**Searching crystals of space group R3 for a target band gap**

Using VASP at the LDA level, I search 12 crystals of space group R3 for a band gap of 1.8 eV, with a tolerance of 0.1 eV, calculating one candidate at a time.

From earlier calculations, I have the following values of formation energy for the candidates.

```
candidate	formation energy (eV/atom)
LiNb2AgO6	-2.43
AgAu3Sn4	-0.12
Co3RuSi4	-0.70
Lu2AlGaO6	-3.38
Na2TaNbO6	-2.94
Zn4CdCuO6	-1.41
AsPI6	-0.52
ZnCdSn2O6	-1.81
Si11Ge	0.01
Ni3PtSi4	-0.45
Ag2SiTeO6	-1.50
Hg6TeSe5	-0.17
```

Since earlier results for crystals of space group R3 mostly pair a higher formation energy with a smaller band gap, I use the formation energy to pick which candidate to try. I start with Co3RuSi4, whose band gap comes out as 0.0 eV. Too low. A crystal with a lower formation energy comes next, namely LiNb2AgO6 at -2.43 eV/atom, which gives 1.8 eV. The value agrees with 1.8 eV within the tolerance, so this crystal is the answer to the search.